### Finding the strain along [1-100] under uniaxial stress that gives Zn5Se2S3 (R3m) a chosen volume per atom

At what strain along [1-100] under uniaxial stress does the volume per atom of Zn5Se2S3 (R3m) come to 21.142 Å³, within 0.020 Å³? I answered this with Stillinger-Weber calculations in LAMMPS. It should be said that runs could only be carried out at -2.4, -1.2, 0, +1.2 and +2.4 %, and no intermediate settings were considered.

The search began with a run at 0 %, giving 21.017 Å³. It is known that stretching a crystal usually gives it more volume. As the result up to this point was too low, this pointed towards +1.2 %, which gave 21.103 Å³.

The change was in the right direction but too small, so a run was made further along at +2.4 %, giving 21.187 Å³. None of the available settings met the tolerance. The target, 21.142 Å³, lies between the results for +1.2 % and +2.4 %, two neighbouring settings, and +1.2 % comes closest with 21.103 Å³. Drawing a straight line between the two results gives an estimate of about +1.8 % for the target.